The task is to find the share of S replaced by Se at which ZnS (rock salt) has a lattice parameter a of 3.70 Å, to within 0.01 Å. The calculations use PBEsol in the unnamed code. Only the following settings are available for runs: 0, 16.7, 50, 83.3 and 100 %.

The run at 16.7 % comes first and gives 3.58 Å. The value is below the target. With only one run we do not yet know the direction, so we try 0 % and obtain 3.55 Å. The linear estimate from the last two runs is about 83 %. The nearest setting we can use is 83.3 %, and it yields 3.70 Å. We have reached the target of 3.70 Å within the tolerance, which ends the search.